Finding the biaxial strain in the (010) plane that gives CoPt3Si3Ge (Pm) a target density

The aim here is to find the biaxial strain in the (010) plane at which CoPt3Si3Ge (Pm) has a density of 11.78 g/cm³, within 0.02 g/cm³, using r2SCAN+rVV10 calculations in VASP. No intermediate settings are available, as runs are limited to -2, -1, 0, +1 and +2 %.

Starting at 0 % gives a value of 11.57 g/cm³. Because stretching a crystal usually lowers its density and the current value is too low, the workflow selects −2 % as the next setting. It returns 11.77 g/cm³. The result is close enough to 11.78 g/cm³, and the search stops here after two runs.